### Crystals that contain platinum: a search by density

Among 9 crystals that contain platinum, which one has a density of 7.958 g/cm³, within 0.400 g/cm³? Calculations with HISS in the unnamed plane-wave code check one candidate at a time.

The mean atomic mass of each candidate is already known:

| candidate | mean atomic mass (u) |
|---|---|
| TiPtGe (half-Heusler) | 105 |
| ZrPt8 (I4/mmm) | 184 |
| Ti4Ni3PtGe4 (P-43m) | 71 |
| PdPt3Si8 (C2/m) | 76 |
| Cd8CuPt3 (Pm-3m) | 129 |
| Ti2NiPtGe2 (P-4m2) | 82 |
| PtRu2 (Immm) | 132 |
| CdPt3 (Cu3Au type) | 174 |
| AgPt3 (I4/mmm) | 173 |

Earlier results for crystals that contain platinum help here. In these, the density is mostly higher when the mean atomic mass is higher. We begin with Ti2NiPtGe2 and get 8.633 g/cm³. Too high. Next is PdPt3Si8, whose mean atomic mass is lower (76 u). The result is 8.148 g/cm³. This crystal fits. The search stops here.